We sought the share of As replaced by P at which the lattice parameter c of AlInAs2 (Cm) reaches 6.612 Å, within 0.010 Å, using PBEsol calculations in VASP. Calculations are available only at 0, 16.7, 50, 83.3 and 100 %.

The starting point was 0 %, which gave 6.810 Å. Starting at the limit of the range, the first run gave too high a value. The remaining settings all lie on one side of it. Of these, 16.7 % comes next. Its run gives 6.770 Å. The last two runs define a straight line that meets the target at roughly 83 %. The nearest setting we could use was 83.3 %, and it gave 6.611 Å. This meets the tolerance. In total, the search required three runs.